We searched 12 crystals of two elements for one with a mean nearest-neighbour distance of 2.584 Å, within 0.030 Å. Each candidate was calculated in turn with SCAN in VASP 6.6.1. For each candidate, the table gives the known mean atomic mass.

| candidate | structure | mean atomic mass (u) |
|---|---|---|
| ZrPd | CsCl type | 99 |
| TaPt2 | I4/mmm | 190 |
| SiSn7 | P3m1 | 107 |
| ZrB2 | P6/mmm | 38 |
| NbIr3 | P6_3/mmc | 167 |
| Si3C | R3m | 24 |
| SiC | rock salt | 20 |
| Si5Sn | P-3m1 | 43 |
| SbAs | R3m | 98 |
| In2Se3 | Imm2 | 93 |
| LiO | P6_3/mmc | 11 |
| ZrRu2 | P6_3/mmc | 98 |

The choice of candidates followed a trend from earlier results for crystals of two elements. In these, the mean atomic mass and the mean nearest-neighbour distance mostly rise together.

The first calculation, for Si5Sn, gives 2.394 Å.

To raise the result, we chose In2Se3, whose mean atomic mass is higher (93 u). This gives 2.563 Å.

The result lies within the tolerance. This crystal is the one sought for a target of 2.584 Å, found after two runs.